Among 11 crystals that contain lead, which one has a density of 6.97 g/cm³, within 0.10 g/cm³? To answer this, we calculate the density with MACE-MPA-0 in MACE, one candidate after another. The mean atomic mass requires no new calculation. The table shows it for every candidate.

```
candidate,structure,mean atomic mass (u)
SiPb3O8,Cmmm,64.81
ZrHf2Pb3O9,Pm,80.92
AuPbO2,P6_3/mmc,109.04
BaSrHfPbO6,Pmm2,70.66
CaPbO3,cubic perovskite,59.05
SrTiSnPbO6,P4mm,55.74
Pb4Te2SeS,C2/m,149.38
CaTaFePbO6,F-43m,58.01
CuPbS2,P4/mmm,83.72
HfSnPbC,P3m1,129.10
ZrSnPb2O6,Cm,72.03
```

We draw on earlier results for crystals that contain lead. In these, a higher mean atomic mass usually comes with a higher density. The search is guided accordingly.

The search starts with Pb4Te2SeS, which gives 7.75 g/cm³. The value is too high. A lower mean atomic mass is called for, so HfSnPbC comes next (129.10 u). The result is 9.75 g/cm³. Contrary to the guide, HfSnPbC took us further from the target. Evidently the mean atomic mass does not decide everything. We go on. Since the result was too high, SrTiSnPbO6 was chosen next for its lower mean atomic mass of 55.74 u. A value of 6.98 g/cm³ was obtained. This crystal meets the requirement, and the search ends.